The task is to find the pressure at which LaSc2SbO6 (R32) has a density of 5.907 g/cm³, within 0.030 g/cm³. I use r2SCAN calculations in VASP for it. I can run the calculations at 0, 4, 8, 12 and 16 GPa and at no other settings.

At 16 GPa, the first run comes out at 6.157 g/cm³. So far the value comes out too high. I choose 12 GPa next because pressure raises the density, and it gives 6.042 g/cm³. Going by a straight line through the last two points, the target lies at about 7.3 GPa. So I take 8 GPa, the nearest setting, which gives 5.921 g/cm³. That is within the tolerance, and the search stops here.